Target effective hole mass: a search across sheets that contain selenium

To find which of 8 sheets that contain selenium has an effective hole mass of 0.493 mₑ within 0.030 mₑ, I calculated the candidates one by one with PBE+D3(BJ) in VASP 6.6.1.

The band gap of each candidate is known from earlier calculations and is listed below.

\begin{tabular}{lrr}
\hline
candidate & form & band gap (eV) \\
\hline
Ta2Se5 & 2 layers & 0.625 \\
Sb6Te6Se2S & 2 layers & 0.376 \\
Ga2Sb4Te3Se6 & single layer & 0.677 \\
HgSnSe2 & 4 layers & 0.519 \\
In4TeSe2S & 2 layers & 1.022 \\
W4Se7S & 2 layers & 1.291 \\
ZrHfSe4 & single layer & 0.391 \\
Sb2Se3 & 3 layers & 0.744 \\
\hline
\end{tabular}

In earlier results for sheets that contain selenium, the ones whose band gap is larger mostly have an effective hole mass that is larger. This trend, which I apply only within sheets that contain selenium, guided the choice.

The first candidate is In4TeSe2S, whose effective hole mass comes out as 2.240 mₑ. The value is above the target. Moving to a smaller band gap, I calculated Sb6Te6Se2S, whose band gap is 0.376 eV, and found 0.326 mₑ. A straight line through the last two results puts the target at a band gap of about 0.432 eV. Of the remaining candidates, ZrHfSe4 comes nearest (0.391 eV), and it gives 0.171 mₑ. The result for ZrHfSe4 moved away from the target, contrary to the rule of thumb, so the band gap is clearly not the only factor. I continued the search from here. To raise the result, I turned to Ta2Se5, which has a larger band gap of 0.625 eV. Its result is 0.482 mₑ. That is within the tolerance of the target, and I stopped the search at this crystal.